Among 9 crystals that contain fluorine, we look for a band gap on the k-point mesh of 3.6 eV, within 0.1 eV. One candidate at a time, PBE+U calculations in VASP give the band gap on the k-point mesh. A gap below 0.1 eV counts as zero. For each candidate, we already know the formation energy from previous calculations. The table collects these values.

| candidate | structure | formation energy (eV/atom) |
|---|---|---|
| TiCr2Ag6F18 | P-3m1 | -2.264 |
| Sr2Zn2CoF10 | C2/m | -3.161 |
| Rb2VInF6 | P-1 | -2.925 |
| MnSbO2F2 | C2/c | -2.310 |
| GaTlFeF6 | P4_2nm | -2.555 |
| K6TiV2F18 | P-3m1 | -3.260 |
| Na4FeCu3F12 | Amm2 | -2.382 |
| KMnBeF6 | P2_1/m | -3.100 |
| NaSrNiF6 | P-31c | -2.970 |

Earlier results for crystals that contain fluorine show that those with a higher formation energy mostly have a smaller band gap on the k-point mesh. We use this to guide the choice.

We begin with TiCr2Ag6F18 and obtain a band gap on the k-point mesh of 0.0 eV. We need a higher result, so we take Sr2Zn2CoF10, with a lower formation energy of -3.161 eV/atom. The calculation gives 3.6 eV. This crystal meets the target of 3.6 eV, so the search ends after two runs.